An electron affinity of 3.240 eV, within 0.070 eV, is sought among 13 sheets that contain sulfur. For this purpose, the candidates are calculated individually with the unnamed code at the PBE+D3(BJ) level.

Values of mean nearest-neighbour distance from earlier calculations are given below for all candidates.

```json
[
  {"candidate": "Sb4Se3S3", "form": "3 layers", "mean nearest-neighbour distance (Å)": 2.72},
  {"candidate": "ZrHf2TiS8", "form": "3 layers", "mean nearest-neighbour distance (Å)": 2.49},
  {"candidate": "Hf3Se2S4", "form": "2 layers", "mean nearest-neighbour distance (Å)": 2.56},
  {"candidate": "PtSnS4", "form": "3 layers", "mean nearest-neighbour distance (Å)": 2.43},
  {"candidate": "Cu2WS4", "form": "3 layers", "mean nearest-neighbour distance (Å)": 2.26},
  {"candidate": "LuBiS2O", "form": "single layer", "mean nearest-neighbour distance (Å)": 2.45},
  {"candidate": "SnSeS", "form": "5 layers", "mean nearest-neighbour distance (Å)": 2.64},
  {"candidate": "ZrSnS4", "form": "3 layers", "mean nearest-neighbour distance (Å)": 2.56},
  {"candidate": "WS2", "form": "turned 180°, S over S", "mean nearest-neighbour distance (Å)": 2.41},
  {"candidate": "MoS2", "form": "3 layers", "mean nearest-neighbour distance (Å)": 2.40},
  {"candidate": "ZrSeS", "form": "single layer", "mean nearest-neighbour distance (Å)": 2.60},
  {"candidate": "Hf4PtSe2S8", "form": "single layer", "mean nearest-neighbour distance (Å)": 2.52},
  {"candidate": "SiS2", "form": "2 layers", "mean nearest-neighbour distance (Å)": 2.14}
]
```

Candidates were chosen with reference to earlier results for sheets that contain sulfur, which show that a larger mean nearest-neighbour distance mostly goes with a larger electron affinity.

A first calculation is performed for MoS2 and yields an electron affinity of 4.305 eV. Since the value is too high, the search moves to a smaller mean nearest-neighbour distance. For Cu2WS4, with 2.26 Å, 4.239 eV is obtained. As the value exceeds the target, a candidate with a smaller mean nearest-neighbour distance is chosen, namely SiS2 (2.14 Å), which yields 3.251 eV. This crystal is thus the one sought, and no further candidates were calculated. In total, three runs were made.